### Finding the biaxial strain in the (100) plane that gives AlIn3Sb2As2 (C2) a target minimum direct gap

The aim of this search is to find the biaxial strain in the (100) plane at which the minimum direct gap of AlIn3Sb2As2 (C2) reaches 0.345 eV, within 0.010 eV. The question is answered with r2SCAN calculations in VASP 6.6.1. Only the settings -1.6, -0.8, 0, +0.8 and +1.6 % are available for the runs.

As a starting point, a run at 0 % yields 0.488 eV.

The result so far is too high, but with only one point the direction of change is not yet known. A second run at +0.8 % gives 0.421 eV.

A linear estimate from the last two points puts the target at roughly +1.71 %. The next run is therefore made at +1.6 %, the nearest available setting, and gives 0.342 eV.

The value now agrees with the target of 0.345 eV within the tolerance, and the search is complete after three runs.